At which biaxial strain in the (100) plane does the density of FeAs4 (C2/c) reach 6.19 g/cm³, within 0.02 g/cm³? Calculations with PBEsol in GPAW answer this. We can run the calculation at 0, +1.5, +3 and +4.5 % only.

The calculation at 0 % comes first. It gives 6.61 g/cm³. The value so far is too high. We know that stretching a crystal usually lowers its density. So the next setting is +3 %. It gives 6.33 g/cm³. The last two runs give a straight line. It reaches the target at about +4.5 %. We run at +4.5 %, the nearest setting, and get 6.20 g/cm³. This is within the tolerance of the target value. We stop here after three runs.